Calculations with PBEsol in the unnamed plane-wave code were used to find the pressure at which the lattice parameter a of Co (hcp) came to 2.4430 Å, to within 0.0030 Å. Runs were available for 0, 5, 10, 15 and 20 GPa, and only for these.

At 0 GPa, the starting point, the result was 2.4571 Å. 5 GPa was run next and gave 2.4416 Å. It lay on the side indicated by physics, since pressure usually shortens the lattice parameters and the value so far had been too high.

The search ended here, since the result was within the tolerance. Interpolation between the runs put exactly 2.4430 Å at about 4.55 GPa.